The target is a volume per atom of 10.643 Å³ for Co2PdPtO4 (C2/m), with a tolerance of 0.008 Å³, and the setting to be varied is the strain along [001] under uniaxial stress. The calculations are done with PBE in VASP 6.6.1. For this question, the available settings are 0, +1, +2 and +3 %. Runs at any setting in between cannot be made.

The search begins at +3 %, where the result is 10.695 Å³. Stretching a crystal usually gives it more volume, as is known from physics. With the current value too high, this fixes the side on which the next setting lies, and +1 % was therefore run. Its result was 10.583 Å³. By a linear estimate from the two most recent runs, the target lies at about +2.1 %. The calculation at the nearest available setting, +2 %, gives 10.638 Å³. This result lies close enough to the target, so no further runs are needed.